This section determines, by PBE calculations in VASP, the biaxial strain in the (11-20) plane that brings the volume per atom of NaMo3Se3 (P6_3/m) to 21.65 Å³ with a tolerance of 0.02 Å³. It should be borne in mind that the workflow permits runs at -1.5, -1, -0.5 and 0 % alone.

Starting at -1.5 % yields 21.43 Å³.

The value so far is too low. Since stretching a crystal usually gives it more volume, the next setting lies on the side this indicates, and -1 % gives 21.53 Å³.

A straight line through the last two runs reaches the target at about -0.40 %. The nearest available setting is -0.5 %, which gives 21.64 Å³.

The result is within tolerance, which concludes the search.